Target for Ga2InN3 (R3): band gap of 0.567 eV, tolerance 0.006 eV. The setting varied is biaxial strain in the (0001) plane. Calculations use rev-vdW-DF2 in CP2K. These calculations start from structures relaxed with PBE. Only -2.4, -1.2, 0, +1.2 and +2.4 % are open for calculation.

The first calculation, at 0 %, returns 0.609 eV. The value is above target. To find the direction, a second run at +2.4 % gives 0.515 eV. The last two runs put the target at about +1.1 % on a straight line. The closest setting, +1.2 %, gives 0.569 eV. This is within tolerance of the target, so the search ends.